Selecting from films with (11-20) faces that contain selenium by ionisation energy

We searched 9 films with (11-20) faces that contain selenium for one with an ionisation energy of 6.61 eV, within 0.02 eV. Each candidate was calculated in turn with HSE06@PBE in GPAW 26.7.0. The structures used here had been relaxed with PBE. Earlier calculations give the band gap of every candidate. These values are listed below.

| candidate | crystal structure | film | band gap (eV) |
|---|---|---|---|
| Cd2TeSe(11-20) | P3m1 | 6.8 Å | 2.3 |
| ZnSe(11-20) | wurtzite | 6.1 Å | 3.2 |
| MgCdSe2(11-20) | P3m1 | 6.5 Å | 3.0 |
| Zn6Cd2SeS7(11-20) | – | 8 Å, Se at the surface | 3.2 |
| Cd3SeS2(11-20) | P3m1 | 4.3 Å | 2.9 |
| ZnCdSe2(11-20) | R3m | 8.4 Å | 2.3 |
| Cd4SeS3(11-20) | P3m1 | 10.6 Å | 2.3 |
| NaBiSeS(11-20) | R3m | 6.2 Å | 1.4 |
| CdHgSeS(11-20) | – | 8 Å, Se at the surface | 1.8 |

Earlier results for films with (11-20) faces that contain selenium show that those with a larger band gap mostly have a higher ionisation energy. We used this to guide the choice.

For NaBiSeS(11-20), the first candidate, the ionisation energy is 5.18 eV.

The result falls short of the target. ZnSe(11-20), with its larger band gap of 3.2 eV, gives 6.62 eV.

The result lies within the tolerance. This crystal is the one sought for a target of 6.61 eV, found after two runs.